## Finding the strain along [001] under uniaxial stress at which TiAg (P4/nmm) reaches a target density of states near the Fermi level

We look for the strain along [001] under uniaxial stress at which TiAg (P4/nmm) has a density of states near the Fermi level of 0.48 states/eV per atom. A difference of 0.01 states/eV per atom is allowed. The runs use PBEsol in Elk. We did not relax the structures again. They had been relaxed with LDA before. We can only run the calculation at -1.5, -0.75, 0, +0.75 and +1.5 %. No other settings are available.

The first setting is +1.5 %. It gives 0.52 states/eV per atom. We started at an extreme setting. The value there is too high. This leaves settings on one side only. Next comes 0 %, with a result of 0.45 states/eV per atom. Fit a straight line to the last two points. It predicts the target at about +0.64 %. So we try +0.75 %, which gives 0.48 states/eV per atom. The value matches 0.48 states/eV per atom within the tolerance, and no further run is needed.